A target minimum direct gap among crystals that contain germanium

The aim is to find, among 12 crystals that contain germanium, one with a minimum direct gap of 2.5 eV, within 0.1 eV. Candidates are calculated one by one with r2SCAN in VASP.

Known values of the formation energy, from earlier calculations:

<table>
<tr><th>candidate</th><th>structure</th><th>formation energy (eV/atom)</th></tr>
<tr><td>ScGe3H3S6</td><td>R3m</td><td>-0.2751</td></tr>
<tr><td>Ge3TeSeS</td><td>P3m1</td><td>-0.1046</td></tr>
<tr><td>Si9Ge7</td><td>P3m1</td><td>0.0276</td></tr>
<tr><td>Li8GeSnO8</td><td>Amm2</td><td>-2.1307</td></tr>
<tr><td>Zr2SiGeO8</td><td>Imm2</td><td>-2.9249</td></tr>
<tr><td>HfGe5Pb4</td><td>I-4</td><td>0.2780</td></tr>
<tr><td>Si14GePb</td><td>P-42m</td><td>0.0965</td></tr>
<tr><td>Li4GeCO6</td><td>C2</td><td>-2.0306</td></tr>
<tr><td>YTaSiGeO8</td><td>I-4m2</td><td>-2.9283</td></tr>
<tr><td>Mg2Ge2N3Cl3</td><td>R3</td><td>-0.7947</td></tr>
<tr><td>Zn2GeO4</td><td>I-42d</td><td>-1.7623</td></tr>
<tr><td>Tl2GeSnCl6</td><td>Pm</td><td>-1.1040</td></tr>
</table>

Earlier results for crystals that contain germanium suggest that a higher formation energy usually comes with a smaller minimum direct gap. The search uses this.

First: HfGe5Pb4. Result: 0.3 eV.

Too low. Next comes Zn2GeO4, with a lower formation energy of -1.7623 eV/atom. Result: 2.5 eV.

This crystal meets the target of 2.5 eV, and the search ends after two runs.